The task is to find, among 11 films that contain tin, a crystal whose electron affinity is 3.28 eV, with a tolerance of 0.10 eV. Each candidate is calculated in turn using HSEsol in VASP. The crystal structures had been relaxed beforehand with another method, PBEsol.

Earlier calculations give the band gap for every candidate, as set out in the following table.

\begin{tabular}{lrrr}
\hline
candidate & crystal structure & film & band gap (eV) \\
\hline
Sn2TeSe(11-20) & R-3m & 8.7 Å & 0.9 \\
SnSO(001) & P2\_13 & 11.5 Å & 2.0 \\
SiGeSn(100) & C2/m & 6.2 Å, H-capped & 1.7 \\
Si3GeSn2(100) & I-4m2 & 8.3 Å, H-capped & 1.5 \\
Sn3N4(0001) & P6\_3/m & 5.2 Å & 0.9 \\
SiGeSn2(11-20) & R3m & 4.3 Å, H-capped & 2.4 \\
SnPbTeSe(11-20) & R3m & 8.8 Å & 1.1 \\
SnO2(100) & rutile & 11.9 Å & 2.9 \\
SnF2(001) & P2\_12\_12\_1 & 12.3 Å & 4.4 \\
SnPbSeS(11-20) & R3m & 4.2 Å & 1.9 \\
SnC(10-10) & P6\_3mc & 6.2 Å, H-capped & 3.1 \\
\hline
\end{tabular}

Earlier results for films that contain tin show that those with a larger band gap mostly have a smaller electron affinity. This guides the choice of the next candidate.

For the first candidate, SiGeSn(100), the electron affinity comes out at 3.42 eV. The result is above the target. We therefore move to a larger band gap and take SnPbSeS(11-20) (1.9 eV), which gives 3.25 eV. This meets the target: SnPbSeS(11-20) gives 3.25 eV, found after two runs.